## The mean nearest-neighbour distance of MgIn2GeO6 (P-6m2) as a function of pressure: locating a target value

Aim of this experiment: find the pressure that brings the mean nearest-neighbour distance of MgIn2GeO6 (P-6m2) to 1.9268 Å (tolerance 0.0010 Å). Method: LDA, as implemented in VASP 6.6.1. No settings other than 0, 2, 4, 6 and 8 GPa can be used for a run.

At 8 GPa, the first calculation gives 1.9136 Å. Known from physics: pressure usually brings the atoms closer together. With the current value too low, the search moves to 4 GPa and obtains 1.9262 Å. With this, the target of 1.9268 Å is met within the tolerance, and the search stops.